To establish the biaxial strain in the (001) plane at which the volume per atom of NaC (I4_1/acd) equaled 18.330 Å³ to within 0.030 Å³, a series of PBE calculations was run in VASP. Only the settings 0, +0.75, +1.5 and +2.25 % were available for the calculations.

We started at 0 % and obtained 18.148 Å³.

The result was too low, so the next setting was taken on the side indicated by the relation that stretching a crystal usually gives it more volume. +0.75 % was then calculated, giving 18.344 Å³. The target of 18.330 Å³ was thus met within the tolerance, and no further runs were made.